We search for the pressure that brings the minimum direct gap of FeC5O5 (C2/c) to 3.467 eV ± 0.007 eV. All runs use LDA in GPAW 26.7.0. Before these calculations, all structures had been relaxed with HSE06+D3. Runs are possible only at 0, 1, 2 and 3 GPa.

A first calculation at 0 GPa yields 3.609 eV. The first run used a setting at one end of the range. Its result was too high. Only settings on one side remain, so the next run uses 2 GPa. It gives 3.498 eV. A linear estimate from the last two runs puts the target near 2.6 GPa. We run at 3 GPa, the closest setting, and get 3.466 eV. This lies within the tolerance. The search stops here, after three runs.